Which share of Mg replaced by Zn brings the volume per atom of Mg2SiGeO6 (Cc) to 10.536 Å³, within 0.020 Å³? Calculations with PBEsol, carried out in VASP, settle this. The settings open to calculation are 0, 25, 50 and 75 %.

Starting at 25 %, we obtain 10.597 Å³. The value exceeds the target. To learn the direction, we try 0 %, which gives 10.545 Å³. This lies within the tolerance. The search ends here.